# Selecting among crystals of four elements by volume per atom

The aim is a crystal among 14 crystals of four elements whose volume per atom is 9.994 Å³, within 0.500 Å³. The volume per atom is obtained with r2SCAN in the unnamed code for one candidate after another.

Known values of the mean atomic mass for all candidates are given below.

| candidate | mean atomic mass (u) |
|---|---|
| Si4GeSn2C5 (Cm) | 40.2 |
| Si4Ge3Sn4C5 (Pm) | 54.1 |
| ZrAlWC (P6_3mc) | 78.5 |
| HfTi2VN4 (Pmm2) | 47.6 |
| ZrTiSi2O8 (I-4) | 26.9 |
| Sc2SnPbO6 (P4/mmm) | 51.2 |
| Sc2TaVO8 (I-4) | 37.5 |
| Al2Ga3InN6 (Cm) | 38.5 |
| CaLaRu2O6 (Fm-3m) | 47.7 |
| Al2TeSeS (Cc) | 58.5 |
| Al2In2AsP3 (Cmm2) | 56.4 |
| Mg2SiSnO6 (R3) | 29.1 |
| Y3Ga2InN6 (Cm) | 50.4 |
| LaSc2BiO6 (R32) | 53.4 |

The choice among crystals of four elements is guided by earlier results. Within crystals of four elements, a higher mean atomic mass mostly comes with a larger volume per atom.

A first calculation for Si4Ge3Sn4C5 yields 16.983 Å³. This is too high, so a crystal with a lower mean atomic mass is next: Sc2TaVO8, at 37.5 u. It gives 10.689 Å³. The result exceeds the target. Mg2SiSnO6, whose mean atomic mass is lower at 29.1 u, follows and gives 9.946 Å³. This crystal meets the target of 9.994 Å³, so the search stops here.